The aim was to find, among 9 crystals of space group Pnnm, one whose product of resistivity and mean free path is 7.791 ×10⁻¹⁶ Ω m² to within 0.400 ×10⁻¹⁶ Ω m². I used PBEsol in the unnamed code and calculated one candidate at a time.

The table below lists the volume per atom of each candidate, taken from earlier calculations.

| candidate | volume per atom (Å³) |
|---|---|
| Nb2C | 13.7 |
| PtGe2 | 17.4 |
| Mo2C | 12.2 |
| Rh2B | 11.7 |
| Ta2C | 13.6 |
| PtSi2 | 15.8 |
| Pt2B | 12.9 |
| PtSn2 | 22.7 |
| W2C | 12.3 |

Among crystals of space group Pnnm, earlier results show that those with a larger volume per atom mostly have a larger product of resistivity and mean free path. I used this to guide the choice.

I started with Pt2B, which gives 13.081 ×10⁻¹⁶ Ω m². The result lies above the target, so the next candidate was Mo2C, with a smaller volume per atom of 12.2 Å³. Its result is 7.588 ×10⁻¹⁶ Ω m². This crystal meets the target of 7.791 ×10⁻¹⁶ Ω m², and I ended the search here.